The candidates are 10 crystals that contain zinc. The goal is a minimum optical phonon frequency of 148.79 cm⁻¹, within 5.00 cm⁻¹. We calculate the minimum optical phonon frequency of one candidate after another, with r2SCAN in the unnamed plane-wave code. Earlier calculations provide the volume per atom. The table shows it for each candidate.

\begin{tabular}{lr}
\hline
candidate & volume per atom (Å³) \\
\hline
TiZnO3 (R-3) & 10.300 \\
MgZn3O4 (C2/m) & 9.615 \\
MgZn5Se2S4 (P3m1) & 21.122 \\
CdZnS2 (R3m) & 22.372 \\
ZnAg (P4/mmm) & 15.485 \\
Zn3TeSeS (P3m1) & 23.523 \\
ZnGeO3 (R3c) & 9.480 \\
ZrZnF6 (R-3) & 14.845 \\
MgZn2Te3 (P3m1) & 30.250 \\
Mg3ZnO4 (P4/mmm) & 9.408 \\
\hline
\end{tabular}

For crystals that contain zinc, those with a larger volume per atom mostly have a lower minimum optical phonon frequency. This guides the choice.

Start with ZrZnF6. The result is 81.44 cm⁻¹. Below the target. The next candidate, Mg3ZnO4, has a smaller volume per atom of 9.408 Å³. It gives 151.12 cm⁻¹. This crystal matches the target. The search ends.